**Finding the biaxial strain in the (111) plane that gives AlSb (zinc blende) a desired density**

The question addressed here is at which biaxial strain in the (111) plane the density of AlSb (zinc blende) reaches 4.187 g/cm³, within 0.009 g/cm³, and it is answered by PET-MAD-S 1.6+D3(BJ) calculations in UPET. Calculations are available only at 0, +1, +2 and +3 %, so the answer can be given only in terms of these settings.

A first calculation at 0 % gives a value of 4.248 g/cm³. The value obtained so far is too high, and since stretching a crystal usually lowers its density, the next run was placed at +1 %, which gave 4.184 g/cm³. No further calculation is required, as this result already lies within the tolerance. Interpolation between the calculated points places the setting for exactly 4.187 g/cm³ at about +0.95 %.